Screening crystals of space group P3m1 for a chosen effective hole mass

In this exercise, the effective hole mass of 9 crystals of space group P3m1 is calculated candidate by candidate with r2SCAN in the unnamed plane-wave code, until one is found at 0.31 mₑ within 0.01 mₑ. We begin from the values of band gap found in earlier calculations, which are given for each candidate in the table.

| candidate | band gap (eV) |
|---|---|
| Sc3Ga5N8 | 2.482 |
| MgZn2CdS4 | 2.193 |
| Mg2Cd2TeSe3 | 1.495 |
| Ga5InP6 | 1.273 |
| Cd6TeSe5 | 0.496 |
| Zn3CdTe3Se | 0.701 |
| Al6SbP5 | 0.455 |
| ZnPbTeSe | 0.965 |
| AlGa5As2P4 | 0.722 |

Earlier results for crystals of space group P3m1 show that those with a larger band gap mostly have a larger effective hole mass as well. This guides the choice of the next candidate. We begin with ZnPbTeSe, for which the calculation gives 0.42 mₑ. The value lies above the target, which points to a crystal with a smaller band gap. For Al6SbP5, with 0.455 eV, the result is 0.29 mₑ. The last two results suggest, on a straight line, a band gap of about 0.533 eV. We therefore calculate Cd6TeSe5, whose band gap of 0.496 eV is the closest remaining, and obtain 0.32 mₑ. The value is within the tolerance of the target, and this crystal is the one sought.